Take 12 crystals that contain aluminium. We're looking for a minimum direct gap of 2.9 eV, to within 0.2 eV. We compute one candidate at a time, with mBJ in VASP. The structures weren't relaxed with the same method. That was done beforehand with LDA.

For each candidate we already know the mean atomic mass. Here it is:

| candidate | structure | mean atomic mass (u) |
|---|---|---|
| AlIn3N4 | Cm | 53 |
| AlAs | Pa-3 | 51 |
| Al2O3 | R3m | 20 |
| LiAlSe2 | R-3m | 48 |
| Al5GaN6 | P31m | 24 |
| TaAlSn2O6 | P4/mmm | 54 |
| TaAlPb2O6 | P4/mmm | 72 |
| AlN | wurtzite | 20 |
| Al2O3 | C2/m | 20 |
| Al5InN6 | P3m1 | 28 |
| TaAlGe2O6 | Fm-3m | 45 |
| AlP | wurtzite | 29 |

Here is a useful trend. Among crystals that contain aluminium, when the mean atomic mass is higher, the minimum direct gap is mostly smaller. Earlier results show this. We follow it.

Start with Al2O3 (C2/m). It comes out at 7.0 eV. That's above the target. We go for a higher mean atomic mass: AlIn3N4, with 53 u. Result: 1.5 eV. Draw a straight line through the last two results. Target at a mean atomic mass of about 45 u. So we take TaAlGe2O6, whose mean atomic mass is 45 u. That gives 2.9 eV. This crystal fits. The search ends here.